Which of 12 yttrium-doped crystals has a change in volume per atom of -2.37 %, within 0.20 %? The change in volume per atom is calculated for one candidate at a time, with r2SCAN in the unnamed code.

Values of the distance to the site's neighbours from earlier calculations are available for all candidates and are listed below.

| candidate | crystal structure | defect | mean distance to neighbours (Å) |
|---|---|---|---|
| TiO2 | I4_1/amd | Y-doped, cell of 54 atoms | 2.1740 |
| MgZn2O3 | I-4m2 | Y-doped, −2.4% biaxial strain in the (001) plane, cell of 30 atoms | 2.1323 |
| PaN | rock salt | Y-doped, cell of 54 atoms | 2.4630 |
| La5Sb3 | P6_3/mcm | Y-doped, cell of 32 atoms | 3.3442 |
| ThSnI6 | P-31c | Y-doped, cell of 32 atoms | 3.0400 |
| Ta2O5 | Cmmm | Y-doped, cell of 28 atoms | 2.2274 |
| SrNb3O6 | R3m | Y-doped, cell of 70 atoms | 2.5885 |
| IrO2 | P4_2/mnm | Y-doped, cell of 24 atoms | 2.1530 |
| SrHfP2 | R-3m | Y-doped, cell of 28 atoms | 2.9019 |
| BaCaW2O8 | I-4 | Y-doped, cell of 48 atoms | 2.4343 |
| SrTiO3 | I4/mcm | Y-doped, cell of 40 atoms | 2.6783 |
| ThWB4 | Cmmm | Y-doped, cell of 24 atoms | 2.8866 |

For yttrium-doped crystals, earlier results indicate that a larger distance to the site's neighbours mostly goes with a smaller change in volume per atom, and the choice of candidates is guided by this.

We begin with Y-doped PaN, which gives -0.24 %. Too high. We move to a larger distance to the site's neighbours and take Y-doped SrHfP2, whose distance to the site's neighbours is 2.9019 Å. The result is -2.00 %. According to a straight line through the last two points, the target lies at a distance to the site's neighbours of about 2.9942 Å. The remaining candidate closest to this is Y-doped ThSnI6 (3.0400 Å), giving -2.46 %. This agrees with the target of -2.37 % within the tolerance, which identifies the crystal sought after three runs.